Selecting a crystal with a target volume per atom from crystals of three elements

Among 16 crystals of three elements, the search is for a crystal with a volume per atom of 10.702 Å³, within 0.600 Å³, and the candidates are taken one by one and calculated with LDA using SIESTA.

The search can draw on the mean atomic mass, known for every candidate and set out in the table below.

| candidate | structure | mean atomic mass (u) |
|---|---|---|
| HfMoN | P3m1 | 96.1 |
| Ga2TeSe | P3m1 | 86.5 |
| AlB7As8 | Imm2 | 43.9 |
| Si3Ge2C | Cmc2_1 | 40.3 |
| PbBi6Se10 | R-3m | 132.4 |
| FeCoB2 | Pmc2_1 | 34.1 |
| Li3InO2 | Cmce | 27.9 |
| Zn3SeS2 | Imm2 | 56.5 |
| BaRh2As2 | I4/mmm | 98.6 |
| ScAlN2 | P-4m2 | 25.0 |
| LiTi2N3 | Cmcm | 24.1 |
| Hf3Nb2N5 | R-3m | 79.1 |
| VPBr | P-6m2 | 53.9 |
| YPdBi | half-Heusler | 134.8 |
| In2Ag2Si | Cm | 94.7 |
| Pt3Te2Se4 | P3m1 | 128.5 |

Previous results for crystals of three elements suggest a common trend: where the mean atomic mass is higher, the volume per atom is mostly larger as well, and the search draws on this.

1. The first crystal calculated is PbBi6Se10, which gives 27.903 Å³.
2. The result is too high, so a candidate with a lower mean atomic mass is needed, and LiTi2N3, at 24.1 u, gives 10.728 Å³.

The search therefore ends with this crystal, which matches the target of 10.702 Å³ after two runs.